The question is which of 12 crystals that contain vanadium reaches a formation energy of -0.2206 eV/atom to within 0.0500 eV/atom. Candidates are calculated one after another with PET-MAD-S 1.6 in UPET 0.3.1. Earlier calculations give the following values of mean nearest-neighbour distance for the candidates.

\begin{tabular}{lrr}
\hline
candidate & structure & mean nearest-neighbour distance (Å) \\
\hline
TaVC2 & R-3m & 2.142 \\
ScHfV2W2 & Imm2 & 2.785 \\
V2W5N7 & Amm2 & 2.141 \\
ZrV5CN5 & P3m1 & 2.065 \\
V2Al5 & P4/mbm & 2.640 \\
TaVCN & Cm & 2.129 \\
TaVN2 & P-6 & 1.974 \\
V3Pd2 & I4/mmm & 2.576 \\
HfVGe & I4/mmm & 2.645 \\
HfTiV4H8 & I-4 & 1.815 \\
ZrHfVN3 & P3m1 & 2.180 \\
ZrV9 & P-6m2 & 2.689 \\
\hline
\end{tabular}

Earlier work on crystals that contain vanadium shows that a larger mean nearest-neighbour distance is mostly found together with a higher formation energy, and this is used to direct the search.

1. The calculation of TaVCN, as first candidate, yields -0.8895 eV/atom.
2. This is too low, so a crystal with a larger mean nearest-neighbour distance is taken next: V3Pd2, with 2.576 Å. It gives -0.2242 eV/atom.

This crystal is therefore the one sought, and no further candidates are examined.